## Target volume per atom for AlN (wurtzite): scan of biaxial strain in the (0001) plane

At which biaxial strain in the (0001) plane does the volume per atom of AlN (wurtzite) reach 10.538 Å³ within 0.010 Å³? Determined by calculations with MEAM in LAMMPS. Only the settings -1, 0, +1 and +2 % are available for runs.

Starting at −1 %, the result is 10.332 Å³. As stretching a crystal usually gives it more volume, a value that is too low points to +1 %. That run gives 10.543 Å³. That matches 10.538 Å³ within tolerance, and the search stops here, after two runs. Exactly 10.538 Å³ lies at about +0.95 %, interpolated between runs.